**Matching a wanted defect formation energy with one of the point defects in crystals that contain aluminium**

To find which of 10 point defects in crystals that contain aluminium has a defect formation energy of 3.516 eV, within 0.100 eV, we run r2SCAN calculations in GPAW on one candidate at a time. Earlier calculations give the maximum shift of a host atom of each candidate:

```
candidate	crystal structure	defect	max. shift of a host atom (Å)
Nb3Al	Pm-3n	Nb vacancy, cell of 31 atoms	0.170
Al4As3P	Pmm2	As-on-Al antisite (next to 2 As and 2 P), cell of 32 atoms	0.192
AlIn2SbP2	P-3m1	Al vacancy, cell of 23 atoms	0.122
Al2AsP	R3m	Li interstitial, cell of 29 atoms	0.061
Ga3AlAs4	P3m1	As vacancy (site 4 of 4), cell of 31 atoms	0.324
Ta3Al5	P4/mmm	Ta vacancy (site 1 of 3), cell of 31 atoms	0.074
AlGaInAs3	P3m1	As-on-In antisite, cell of 24 atoms	0.140
Al3As2P	I-4m2	P vacancy, cell of 29 atoms	0.180
Al2Rh	P4/mmm	Rh interstitial, cell of 25 atoms	0.113
GaAlAs2	R3m	As-on-Ga antisite (site 2 of 2), cell of 32 atoms	0.176
```

Earlier results for point defects in crystals that contain aluminium show that those with a larger maximum shift of a host atom mostly have a higher defect formation energy. We use this to guide the choice.

The first candidate is the Ta vacancy in Ta3Al5, with a defect formation energy of 2.233 eV.

This lies below the target. A crystal with a larger maximum shift of a host atom comes next, namely the As-on-In antisite in AlGaInAs3 (0.140 Å), and the result is 1.907 eV.

The rule of thumb fails for the As-on-In antisite in AlGaInAs3: its result moved away from the target. The maximum shift of a host atom is not the whole story, so we go on. Since the value is too low, the next candidate has a larger maximum shift of a host atom: the As-on-Al antisite in Al4As3P with 0.192 Å, giving 2.838 eV.

The result is below the target, so we move to a larger maximum shift of a host atom. The crystal the As vacancy in Ga3AlAs4, at 0.324 Å, gives 3.547 eV.

That matches 3.516 eV closely enough, and we have found our crystal.